We now ask which of 10 point defects in crystals that contain oxygen has a substitution energy of 2.02 eV, within 0.20 eV. The substitution energy is calculated with PET-OMat-S in UPET 0.3.1, one candidate at a time.

From earlier calculations, the change in volume per atom of each candidate is already known. The values are listed below.

```json
[
  {"candidate": "Ba2In2O5", "crystal structure": "Ima2", "defect": "Cd-doped, cell of 36 atoms", "change in volume (%)": 1.1},
  {"candidate": "ZrHfGe2O8", "crystal structure": "I-4", "defect": "Ga-doped, cell of 24 atoms", "change in volume (%)": 1.0},
  {"candidate": "Sc2Ge2O7", "crystal structure": "C2/m", "defect": "Bi-doped, cell of 33 atoms", "change in volume (%)": 2.4},
  {"candidate": "Cu2GeO4", "crystal structure": "I4_1/amd", "defect": "Si-doped, cell of 28 atoms", "change in volume (%)": -1.0},
  {"candidate": "BaCu2O2", "crystal structure": "I4_1/amd", "defect": "K-doped, cell of 30 atoms", "change in volume (%)": -0.4},
  {"candidate": "SrTi2PbO6", "crystal structure": "I4mm", "defect": "Ag-doped, cell of 40 atoms", "change in volume (%)": 1.3},
  {"candidate": "Sr2HfSnO6", "crystal structure": "I4/m", "defect": "Pb-doped, cell of 40 atoms", "change in volume (%)": 1.3},
  {"candidate": "ZrHf2SnO8", "crystal structure": "Pmmm", "defect": "Nb-doped, cell of 24 atoms", "change in volume (%)": -0.4},
  {"candidate": "NbAlO4", "crystal structure": "C2/m", "defect": "Ta-doped, cell of 36 atoms", "change in volume (%)": -0.2},
  {"candidate": "Mg4SiGeO8", "crystal structure": "P3m1", "defect": "Li-doped, cell of 28 atoms", "change in volume (%)": 2.8}
]
```

For point defects in crystals that contain oxygen, earlier results suggest a simple trend: the change in volume per atom and the substitution energy tend to rise together, so a larger change in volume per atom mostly means a higher substitution energy. We let this trend guide the search.

Our starting candidate is Li-doped Mg4SiGeO8. Its substitution energy turns out to be 3.77 eV.

The result is above the target. We therefore choose a candidate with a smaller change in volume per atom, namely Ag-doped SrTi2PbO6 at 1.3 %, and obtain 2.68 eV.

Since the value is too high, the next candidate should have a smaller change in volume per atom. We take Ga-doped ZrHfGe2O8, with 1.0 %, which gives 1.41 eV.

The last two results give a linear estimate. The target should lie at a change in volume per atom of about 1.1 %. Among those left, Cd-doped Ba2In2O5 is closest at 1.1 %. It yields 2.11 eV.

This is close enough to the target, so we have found the crystal in question.